This search looks among 17 crystals that contain indium for one whose minimum direct gap is 1.554 eV within 0.100 eV, calculating candidates one by one with r2SCAN+rVV10 in VASP. All structures had previously been relaxed with r2SCAN, a different method from the one used for the properties.

The table below gives the known mean atomic mass of each candidate.

```
candidate         structure  mean atomic mass (u)
LiInSeS          I2_12_12_1                 58.20
Al4InSb5                R3m                 83.15
AlIn2SbAs2             Imm2                 88.04
In7As6P                 R3m                 91.73
In3SbP2                Imm2                 88.03
InAlSb2                 R3m                 96.33
Sc2InN3               P-3m1                 41.13
InN               rock salt                 64.41
Ga2In4As3P3            P3m1                 76.37
ZnIn2S4                 I-4                 60.47
Cs3RbLi2In2Cl12         R3m                 57.66
In2AsP                   Pm                 83.88
Hf2InCuO6                R3                 63.13
InPO4                P3_121                 34.96
AlGaIn2O6             P-6m2                 42.23
CaInBr3                Pnma                 78.92
In3Ru              P4_2/mnm                111.38
```

For crystals that contain indium, earlier results indicate that the minimum direct gap is mostly smaller where the mean atomic mass is higher, and the search made use of this.

For the first candidate, Ga2In4As3P3, the calculation gives 0.371 eV. Since the result lies below the target, we turn to a crystal with a lower mean atomic mass, namely Cs3RbLi2In2Cl12 (57.66 u), which yields 3.970 eV. The straight line through the last two points reaches the target at a mean atomic mass near 70.22 u, and InN, whose mean atomic mass of 64.41 u is closest among those left, yields 1.237 eV. A straight line through the last two results puts the target at a mean atomic mass of about 63.63 u. Of the remaining candidates, Hf2InCuO6 comes closest (63.13 u), and it gives 1.536 eV. With 1.536 eV, Hf2InCuO6 meets the target of 1.554 eV, and the search ends after four runs.